Question: what biaxial strain in the (110) plane gives Be5Pd (F-43m) a density of 4.77 g/cm³, within 0.01 g/cm³? Runs at several settings with PET-OMat-S in UPET answer it. The calculations are limited to -1, -0.5, 0, +0.5 and +1 %, and no other settings are possible.

At 0 % the result is 4.70 g/cm³.

The value so far is too low. Since stretching a crystal usually lowers its density, the next setting should lie on the side that corrects this, so the next run uses -0.5 %. It gives 4.73 g/cm³.

From the last two results, a straight line meets the target at roughly -1.17 %. The run at -1 %, the closest available, gives 4.77 g/cm³.

That is close enough to the target 4.77 g/cm³, and the search ends after three runs.